## Selection by Debye temperature among crystals that contain titanium

The Debye temperature of 11 crystals that contain titanium is calculated one candidate at a time, with PET-OMat-S in UPET, until one comes within 10.00 K of 440.83 K. For each candidate, the volume per atom has been determined in earlier calculations:

```
candidate  structure  volume per atom (Å³)
BaTiFe2O6         R3                 12.33
TiTa5C3N3       Imm2                 11.78
Ti3TaAl8        Imm2                 15.99
TiNbCo4         R-3m                 12.45
Ti2CuMo       P4/mmm                 15.27
Mg2TiGeO6         R3                 10.33
Ti2VCN2         I4mm                  9.51
TiNbWC2          R3m                 12.27
TiSnPbC         P3m1                 21.45
HfTiSnN3        I4mm                 11.95
TiSn3S8         R-3m                 23.41
```

Earlier results for crystals that contain titanium show that a larger volume per atom mostly goes with a lower Debye temperature. This tendency guided the choice of candidates.

Starting with TiNbWC2, the calculated value is 529.00 K. This result is too high, so a crystal with a larger volume per atom is taken next: Ti3TaAl8, with 15.99 Å³. It gives 519.13 K. The result lies above the target, so TiSnPbC, whose volume per atom is larger at 21.45 Å³, is calculated next. It yields 233.94 K. Within the set of candidates, the search produced no match. According to the results and the rule governing the search, a volume per atom between 15.99 Å³ and 21.45 Å³ would be required. No untried candidate has a value in this interval. The result closest to it was 519.13 K, for Ti3TaAl8.